We want to find the pressure at which the minimum direct gap of Ta2O5 (I4/mmm) reaches 2.255 eV, within 0.010 eV. We answer this with calculations using SCAN in VASP 6.6.1. The relaxation of the structures was done beforehand, with PBE. Only the following settings are possible for the runs: 0, 2.5, 5 and 10 GPa.

The first run is at 0 GPa. It gives 2.022 eV. The search started at one end of the range, and the result was too low. That leaves only the settings on one side. I chose 2.5 GPa for the next run. The result was 2.076 eV. From the last two runs, a straight line puts the target near 10.8 GPa. We use 10 GPa, which is nearest. This gives 2.253 eV. This is within the tolerance of the target, so the search ends.

Table of all runs, in the order they were carried out:

| pressure (GPa) | minimum direct gap (eV) |
|---|---|
| 0 | 2.022 |
| 2.5 | 2.076 |
| 10 | 2.253 |